At which biaxial strain in the (001) plane does Fe7Ni (Cmmm) reach a net spin moment per atom of 2.017 μB, within 0.006 μB? We settle this with vdW-DF-C09 calculations done in SIESTA. The crystal structures were relaxed beforehand with PBEsol, a different method from the one used for these values. The available settings are 0, +1.2, +2.4 and +3.6 %, and any answer must come from this list.

At 0 %, the starting point, the result is 1.978 μB.

The first run already used the setting at the end of the range, and its value came out too low. Only settings on one side remain, so the next run used +1.2 %, which gave 2.004 μB.

The change went the right way but fell short. Moving on to +2.4 % gives 2.033 μB.

We stopped here with no setting inside the tolerance. The results for +1.2 % and +2.4 %, two neighbouring settings, lie on either side of 2.017 μB. The closest is +1.2 % with 2.004 μB, and a straight line between the two points reaches the target near +1.7 %.